The maximum atomic spin moment of NiPt (P4/mmm) is to be brought to 0.569 μB, within 0.009 μB, by choosing the biaxial strain in the (100) plane. The calculations use SIESTA 5.4.2 with LDA. Calculations can be done at -1.2, 0, +1.2 and +2.4 % and at no other setting.

A first calculation at -1.2 % yields 0.006 μB. A value that is too low at the outermost setting leaves a single direction open. The search therefore continues with +1.2 % and obtains 0.550 μB. The last change went the right way without reaching the target. Continuing to +2.4 % gives 0.594 μB. The search ends without a setting within the tolerance. Between +1.2 % and +2.4 %, which are adjacent, the result crosses 0.569 μB, and +1.2 % comes closest with 0.550 μB. Interpolating linearly between them gives roughly +1.7 %.

Every run described above is included in the table below, which keeps the order in which the runs were made.

| strain (%) | max. spin moment of an atom (μB) |
|---|---|
| -1.2 | 0.006 |
| 1.2 | 0.550 |
| 2.4 | 0.594 |